## Matching a wanted mean nearest-neighbour distance within crystals that contain hafnium

The goal is a crystal with a mean nearest-neighbour distance of 2.26 Å. A deviation of up to 0.02 Å is accepted. There are 10 crystals that contain hafnium to choose from. We calculate them one by one with PBE in Quantum ESPRESSO.

The known mean atomic mass of the candidates is as follows.

\begin{tabular}{lrr}
\hline
candidate & structure & mean atomic mass (u) \\
\hline
Hf3SiO8 & P2/m & 57.6 \\
CaHfAl2O6 & R32 & 36.9 \\
NaLaHf2O6 & I-42m & 61.5 \\
Hf4Co4Si7 & I4/mmm & 76.4 \\
Zr3HfN4 & I4/mmm & 63.5 \\
Ca2ZrHfO6 & P4/mmm & 44.6 \\
HfNbC2 & R-3m & 73.9 \\
Sr2HfTiO6 & Amm2 & 49.8 \\
HfRu & CsCl type & 139.8 \\
ZrHf2SiO8 & Amm2 & 50.4 \\
\hline
\end{tabular}

The choice follows a trend seen in earlier results for crystals that contain hafnium. Those with a higher mean atomic mass mostly have a larger mean nearest-neighbour distance. The search begins with ZrHf2SiO8, which gives a mean nearest-neighbour distance of 1.92 Å. Too low. The next candidate should have a higher mean atomic mass. Hf4Co4Si7, at 76.4 u, gives 2.47 Å. A straight line through the last two results puts the target at a mean atomic mass of about 66.5 u. Of the crystals left, Zr3HfN4 comes nearest, with 63.5 u. It gives 2.27 Å. This crystal meets the target of 2.26 Å. No more candidates need testing.